The task was to identify, among 9 crystals of space group Pmm2, a crystal with a band gap of 0.40 eV ± 0.02 eV. I calculated candidates one by one using optB86b-vdW in VASP. The crystal structures were relaxed beforehand with rev-vdW-DF2.

Known mean atomic mass of the candidates:

```
candidate	mean atomic mass (u)
AlB3As2N2	30
AlBP2	25
AlBAs2	47
NbW2MoSe8	99
GaB3As2N2	35
InB3As2N2	41
NbW2MoS8	68
AlBN2	16
NbW2MoTe8	131
```

Among crystals of space group Pmm2, earlier results indicate that a higher mean atomic mass usually comes with a smaller band gap. This tells me which candidate to try.

I began with AlBN2, whose band gap I calculated as 2.68 eV. Since the value exceeds the target, I took NbW2MoTe8, whose mean atomic mass is higher at 131 u. The result was 0.00 eV. Since the value falls short of the target, I took NbW2MoS8, whose mean atomic mass is lower at 68 u. The result was 0.00 eV. The result is below the target. Next came AlBAs2, with a lower mean atomic mass of 47 u, which gave 0.39 eV. This crystal is the one I was looking for.